Screening crystals of three elements for a target maximum zone-centre phonon frequency without LO shift

Which of 13 crystals of three elements has a maximum zone-centre phonon frequency without LO shift of 503.73 cm⁻¹, within 40.00 cm⁻¹? The candidates were calculated one at a time with optB88-vdW in CP2K 2026.2 to answer this.

Known values of the mean atomic mass for all candidates are collected in the following table.

```
candidate,structure,mean atomic mass (u)
ZrNbN2,P4/mmm,53.04
B2PN,Cmm2,16.65
Ge2Bi2Te5,Cm,133.47
PtSnS4,C2/m,73.67
KNbO3,Amm2,36.00
LuNi2Si2,I4/mmm,69.71
TaVMo,P3m1,109.28
B2PN,P-6m2,16.65
SrPCl,I4mm,51.35
ZrHfSe4,P-3m1,97.60
HfWSe4,Cm,113.04
Hf3SeS5,R3,86.08
AlAuO2,P6_3/mmc,63.99
```

For crystals of three elements, previous results indicate that the maximum zone-centre phonon frequency without LO shift is mostly lower when the mean atomic mass is higher, and the search made use of this.

B2PN (Cmm2) is taken first, and its maximum zone-centre phonon frequency without LO shift comes to 1219.28 cm⁻¹. Being too high, the result leads to Hf3SeS5, a candidate with a higher mean atomic mass of 86.08 u. Its calculation gives 322.49 cm⁻¹. A straight line through the last two results puts the target at a mean atomic mass of about 72.05 u. Of the candidates left, PtSnS4 comes nearest, at 73.67 u, and it gives 325.95 cm⁻¹. Since the result lies below the target, the next candidate has a lower mean atomic mass. It is ZrNbN2, at 53.04 u, and it gives 488.65 cm⁻¹. This is the crystal the search was looking for, so no further candidates were examined.